For RuAs2 (Pnnm), the biaxial strain in the (001) plane is sought at which the mean nearest-neighbour distance equals 2.471 Å to within 0.003 Å. The mean nearest-neighbour distance is calculated with PBEsol using CP2K 2026.2. The accessible settings are limited to -1, 0, +1 and +2 %, and the answer is therefore confined to these values.

Starting at 0 %, the calculation yielded 2.447 Å. It is known that stretching a crystal usually moves its atoms apart. As the present value is too low, the search moved to +2 %, which gave 2.494 Å. A straight line through the last two runs reaches the target at about +1.0 %. The nearest available setting, +1 %, gave 2.470 Å. The target is thus met within the tolerance, and the search concludes.

The following table lists the runs in the order of their execution.

```
strain (%)  mean nearest-neighbour distance (Å)
0                                         2.447
2                                         2.494
1                                         2.470
```